**Screening sulfur-doped crystals by gap between filled and empty levels**

Which of 11 sulfur-doped crystals has a gap between filled and empty levels of 2.860 eV, within 0.100 eV? We calculate the gap between filled and empty levels for one candidate at a time with HSE06 in the unnamed code. Earlier calculations give the change in volume per atom for every candidate. These values are collected in the following table.

| candidate | crystal structure | defect | change in volume (%) |
|---|---|---|---|
| Al4CdP4Se | R3m | S-doped, cell of 40 atoms | -0.62 |
| TaBiO4 | P-1 | S-doped, cell of 24 atoms | 4.05 |
| BaTiO3 | Amm2 | S-doped, cell of 40 atoms | 4.33 |
| InSb | wurtzite | S-doped, cell of 36 atoms | -0.75 |
| MgWO4 | P2/c | S-doped, cell of 24 atoms | 9.79 |
| InAgSe2O8 | C2/m | S-doped, cell of 48 atoms | 3.62 |
| SrTiO3 | I4/mcm | S-doped, cell of 40 atoms | 3.33 |
| NbInO4 | P2/c | S-doped, cell of 24 atoms | 5.09 |
| Sr3Ti2O7 | I4/mmm | S-doped, cell of 48 atoms | 2.84 |
| AuSbTe | C2/c | S-doped, cell of 36 atoms | -0.89 |
| Ca2Ta2O7 | Fd-3m | S-doped, cell of 44 atoms | 2.67 |

The search is guided by earlier results for sulfur-doped crystals: where the change in volume per atom is larger, the gap between filled and empty levels is mostly larger too. For S-doped InSb, the first candidate, the calculation gives 0.000 eV. Since the value is below the target, the next choice is S-doped NbInO4, whose change in volume per atom is larger at 5.09 %. The result is 3.864 eV. A straight line through the last two results puts the target at a change in volume per atom of about 3.57 %. Of those left, S-doped InAgSe2O8 comes nearest (3.62 %), and it gives 2.976 eV. The last two results, joined by a straight line, point to a change in volume per atom near 3.43 %. Running S-doped SrTiO3, whose change in volume per atom of 3.33 % is the nearest among those left, gives 2.902 eV. The result matches the target of 2.860 eV, so this is the crystal sought. The search ends after four runs.